To find the pressure at which CuBiF4 (R-3m) attains a change in volume per atom of −3.857 %, within 0.400 %, we performed a series of PET-OMat-S calculations with UPET. Since runs are possible only at 2.5, 5, 7.5 and 10 GPa, the answer is restricted to these values.

The search started from 10 GPa, which gives a value of −11.701 %. With the first run at the edge of the range giving too low a value, the search could continue in one direction only, and the run at 7.5 GPa then gave −9.414 %.

A straight line through the last two results reaches the target at about 1.4 GPa. The nearest available setting is 2.5 GPa, which gives −3.928 %. This is close enough to the target of −3.857 % to fall within the tolerance, which ended the search.